Goal: find which of 15 crystals of space group P3m1 that contain selenium has a transverse speed of sound of 2.257 km/s, within 0.050 km/s. The transverse speed of sound is calculated for one candidate at a time with PBEsol in the unnamed plane-wave code.

Known mean atomic mass of each candidate:

```
candidate    mean atomic mass (u)
Zn2Cd2SeS3                   66.3
Zn8Se3S5                     57.5
Cd4Hg2SeS5                   90.8
Zn3Cd3Se2S4                  68.3
MgCdHgSe3                    95.7
Zn2BeSe2S                    55.0
Zn6TeSe5                     76.2
Cd2Hg2Te3Se                 136.0
Zn6Se5S                      68.3
ZnHgTeSe                    118.1
Zn2HgTe2Se                  110.9
Hg4SeS3                     122.2
Zn3HgTe2Se2                 101.2
BeCdHgSe3                    93.2
Hg6Te3Se2S                  148.0
```

For crystals of space group P3m1 that contain selenium, earlier calculations found a lower transverse speed of sound mostly where the mean atomic mass is higher. The next candidate is picked on that basis.

The search begins with Zn6Se5S, whose transverse speed of sound is 2.361 km/s. Since the value is too high, Zn6TeSe5 is tried next for its higher mean atomic mass of 76.2 u. It gives 2.233 km/s. The search ends here, with this crystal as the answer.